The search varies the pressure until the lattice parameter a of AlIn2As2P (Cm) matches 13.78 Å within 0.02 Å, using PBE in VASP. Only the settings 0, 2, 4 and 8 GPa are available for this search.

The search begins at 0 GPa, which yields 13.92 Å. The value so far is too high. Since pressure usually shortens the lattice parameters, the search moves to 2 GPa, which gives 13.77 Å. The value falls within the tolerance of the target, which ends the search. Interpolation between the runs places exactly 13.78 Å at about 1.87 GPa.